For 9 crystals that contain carbon, the effective hole mass is calculated with optB88-vdW in CP2K 2026.2, candidate by candidate, until one reaches 0.638 mₑ within 0.005 mₑ. These calculations start from structures relaxed with another method, PBE.

The table below collects the band gap of all candidates, as obtained in earlier calculations.

```
candidate	structure	band gap (eV)
LuAlCdC2	P-4m2	0.825
Si4SnC5	R3m	0.722
Si4GeC5	P3m1	2.147
LuZnAlC2	P-4m2	0.675
LuMgAlC2	P-4m2	0.447
LuAlHgC2	P-4m2	0.368
Si4GeC5	R3m	1.607
HfSi4C5	P3m1	1.145
Si4SnC5	P3m1	1.199
```

Among crystals that contain carbon, a larger band gap mostly goes with a smaller effective hole mass, according to earlier results. This guides the choice of candidates.

For LuAlHgC2, the first candidate, the result is 0.655 mₑ.

To lower the result, the search moves to a larger band gap, choosing LuMgAlC2 (0.447 eV). Its result is 0.697 mₑ.

Against expectation, LuMgAlC2 moves the result away from the target. Since band gap does not account for everything, the search proceeds. With the value too high, LuAlCdC2 follows, with a larger band gap of 0.825 eV. It yields 0.638 mₑ.

With this value inside the tolerance, the crystal is the one sought, and the workflow finishes after three runs.